## Which pressure puts the mean nearest-neighbour distance of GeSn2C (P-4m2) where we want it

To find the pressure that brings the mean nearest-neighbour distance of GeSn2C (P-4m2) to 2.3421 Å (within 0.0030 Å), I ran a series of PET-OMat-S calculations with UPET 0.3.1. The choice is limited to 0, 2, 4 and 6 GPa, so any answer has to be one of those.

Starting at 0 GPa, the run gives 2.3821 Å.

The value so far is too high. Since pressure usually brings the atoms closer together, the next setting to try is 4 GPa, and that gives 2.3416 Å.

That is within the tolerance, so the search stops here.